Runs with PBEsol in VASP 6.6.1 are used to determine the share of Ti replaced by Sn at which Ti3GeO8 (R3m) has a lattice parameter a of 6.000 Å, within 0.010 Å. Calculations are available only at 0, 33.3, 66.7 and 100 %.

The search begins at 100 %, which gives 6.072 Å. With the first result too high at an end of the range, only one side of the settings was left to try. Setting 33.3 % came next and yielded 5.911 Å.

A linear estimate from the last two runs puts the target at roughly 70 %. The closest setting available is 66.7 %, and it gives 5.997 Å. That is close enough to the target of 6.000 Å, and the search stops after three runs.